**Screening films with (010) faces for a target density of states near the Fermi level**

The task is to find which of 11 films with (010) faces has a density of states near the Fermi level of 0.38 states/eV per atom, within 0.04 states/eV per atom. We shall calculate the density of states near the Fermi level with PBE in Quantum ESPRESSO, taking one candidate after another. The table below lists the mean nearest-neighbour distance of each candidate, taken from earlier calculations.

```
candidate,crystal structure,film,mean nearest-neighbour distance (Å)
W2Si2GeC(010),–,"8 Å, C at the surface",2.3049
TiTaSiGe(010),Cm,7.1 Å,2.5166
Ta2Se2O3(010),–,"13 Å, Se at the surface",2.1128
Ta2ReW2Mo(010),–,"14 Å, Re at the surface",2.7046
PtRu2(010),Immm,5.7 Å,2.6430
Ti3Sn3Se2O10(010),–,"10 Å, Se at the surface",2.0673
WMoSi2Ge2(010),Cmmm,4.0 Å,2.5623
TiTa(010),Cmmm,18.6 Å,2.7776
Hf2Ti2CN(010),Cmmm,7.6 Å,2.1542
NbW2(010),Cmmm,4.5 Å,2.6342
MoSi2C3(010),Imm2,14.5 Å,1.8707
```

In earlier results for films with (010) faces, the mean nearest-neighbour distance and the density of states near the Fermi level mostly rise together, with a larger mean nearest-neighbour distance going with a higher density of states near the Fermi level. This tells us which candidate to pick.

The search starts with NbW2(010), for which we obtain 1.11 states/eV per atom. The result is above the target, so the next candidate should have a smaller mean nearest-neighbour distance. We choose Hf2Ti2CN(010), with 2.1542 Å, and get 1.02 states/eV per atom. That is too high, so we pick a crystal with a smaller mean nearest-neighbour distance: MoSi2C3(010), whose mean nearest-neighbour distance is 1.8707 Å. It gives 0.38 states/eV per atom. This is within the tolerance, so this crystal is the one we were looking for.